# Finding the biaxial strain in the (100) plane that gives CaSO4 (Cmcm) a target minimum direct gap

At which biaxial strain in the (100) plane does the minimum direct gap of CaSO4 (Cmcm) reach 6.613 eV, within 0.008 eV? This is answered here by calculations with PBEsol in VASP. For reference, the available settings are -0.5, 0, +0.5 and +1 %, and no others.

At +1 %, the first calculation yields 6.466 eV. Since the first run already used the outermost setting and fell short, only one side of the range is left to try. With 0 %, the value comes out at 6.568 eV. The last two points define a straight line that meets the target at about -0.44 %. At -0.5 %, the closest available setting, the value is 6.618 eV. That is close enough to the target of 6.613 eV, and the search stops here.